For ScZnAlO4 (R3m), we seek the biaxial strain in the (0001) plane giving a mean nearest-neighbour distance of 1.9151 Å, with a tolerance of 0.0008 Å, from r2SCAN calculations carried out in the unnamed code. Calculations are available only at -3.6, -2.4, -1.2 and 0 %.

The first run, at −3.6 %, gives 1.9091 Å. The value so far is too low. Since stretching a crystal usually moves its atoms apart, the next run used −2.4 %, which gave 1.9151 Å. This result lies within the tolerance, which ends the search after two runs.